# Looking for the right band gap among crystals that contain aluminium

The search here runs through 12 crystals that contain aluminium, looking for a band gap of 4.77 eV within 0.20 eV. Each candidate is calculated in turn with r2SCAN+rVV10, using VASP. The atoms sit where a prior relaxation with r2SCAN placed them.

For every candidate, the mean atomic mass is known in advance, as follows.

| candidate | mean atomic mass (u) |
|---|---|
| AlGaIn2Sb4 (Cm) | 101.7 |
| Al3Ir (R-3m) | 68.3 |
| Al2In2BN5 (I-4m2) | 36.4 |
| AlGa2Sb2P (P3m1) | 73.5 |
| AlGa2As3 (P3m1) | 65.2 |
| GaAl3N4 (P3m1) | 25.8 |
| Al2In6AsP7 (P3m1) | 64.7 |
| AlBN2 (P3m1) | 16.5 |
| AlRu7 (P-6m2) | 91.8 |
| AlGaAsN (Pm) | 46.4 |
| Sc3Al (P6_3/mmc) | 40.5 |
| Sr2NbAlO6 (Fm-3m) | 39.1 |

Previous results offer a hint for crystals that contain aluminium: where the mean atomic mass is higher, the band gap is mostly smaller.

The first candidate is Al2In6AsP7, and its band gap comes out as 1.42 eV. Since the value is below the target, AlBN2 follows, its mean atomic mass of 16.5 u being lower. It returns 4.83 eV. This is the crystal the search was looking for, found after two runs.